The question was which of 11 silver-doped crystals has a change in volume per atom of 3.33 %, within 0.20 %. We calculated the change in volume per atom for one candidate at a time with MACE-MPA-0 in MACE 0.3.16. The table below lists the distance to the site's neighbours of each candidate, taken from earlier calculations.

```
candidate   crystal structure                      defect  mean distance to neighbours (Å)
Zn2Cd2HgS5                R3m  Ag-doped, cell of 40 atoms                            2.565
Li3NbS4                 P-43m  Ag-doped, cell of 32 atoms                            2.612
AuPt3                    Cmmm  Ag-doped, cell of 32 atoms                            2.828
Si2GeO6                    C2  Ag-doped, cell of 36 atoms                            1.968
Au                        fcc  Ag-doped, cell of 27 atoms                            2.940
MgSe                 wurtzite  Ag-doped, cell of 48 atoms                            2.698
Mg2VO4                 spinel  Ag-doped, cell of 28 atoms                            2.337
Ba2TaBiO6                 R-3  Ag-doped, cell of 30 atoms                            2.921
LiIn2Ru               Heusler  Ag-doped, cell of 32 atoms                            2.794
TiZnGa2                P4/mmm  Ag-doped, cell of 32 atoms                            2.812
LiAl2Pd               Heusler  Ag-doped, cell of 32 atoms                            2.704
```

For silver-doped crystals, earlier results indicated that the change in volume per atom is mostly smaller where the distance to the site's neighbours is larger. The choice was guided by this.

The search began with Ag-doped Au. Its change in volume per atom was -0.06 %. This was too low, so a crystal with a smaller distance to the site's neighbours came next: Ag-doped Zn2Cd2HgS5, whose distance to the site's neighbours is 2.565 Å. It gave 0.98 %. Since the result was too low, we chose Ag-doped Mg2VO4, with a smaller distance to the site's neighbours (2.337 Å). Its result was 3.33 %. This crystal met 3.33 %, which ended the search after three runs.